I ask at which pressure the volume per atom of Ta2NbRu4W (P4mm) reaches 15.43 Å³, within 0.02 Å³, and answer this with r2SCAN calculations in VASP 6.6.1. Only the settings 0, 2, 4 and 8 GPa could be computed, so the answer has to be chosen from among them.

I start at 0 GPa and obtain 15.65 Å³. At this point my result was too high. It is known that pressure lowers the volume per atom, so the next setting I chose was 4 GPa, and it yielded 15.42 Å³. This matches the target of 15.43 Å³ within the tolerance, so I stopped the search after two runs. An interpolation between the runs places exactly 15.43 Å³ near 3.83 GPa.